We look for a crystal with a band gap of 1.28 eV, give or take 0.10 eV, among 14 crystals of three elements. The band gap is computed for one candidate after another, with WC in GPAW 26.7.0. The geometries come from an earlier relaxation with HSE06.

The mean atomic mass of each candidate is known beforehand and is shown below.

```
candidate	mean atomic mass (u)
Cd6SeS5 (P-62m)	76.1
SrHfO3 (I4/mcm)	62.8
CaTiO3 (I4/mcm)	27.2
ZnBeTe2 (I-42d)	82.4
Ge2Bi2Te5 (Cm)	133.5
ZnGeP2 (I-42d)	50.0
Zr3TiO8 (I-42m)	37.5
Cd4SeS3 (Cm)	78.1
CaHF (P4/nmm)	20.0
ZrSiO4 (I4_1/amd)	30.6
ZnSnO3 (R3c)	46.4
GaInP2 (P3m1)	61.6
Ga2Te2Se (Cc)	94.7
Ga2TeSe2 (P1)	85.0
```

Past results for crystals of three elements point the way: a higher mean atomic mass has mostly come with a smaller band gap, and the choice follows from that.

1. The search begins with Cd6SeS5. Its band gap is 0.33 eV.
2. Too low a value calls for a lower mean atomic mass. The candidate ZnGeP2, with 50.0 u, is calculated next and gives 1.16 eV.
3. Following a straight line through the two latest results, we aim for a mean atomic mass of about 46.2 u. That points to ZnSnO3 (46.4 u), which gives 1.35 eV.

This crystal meets the requirement, which finishes the search after three runs.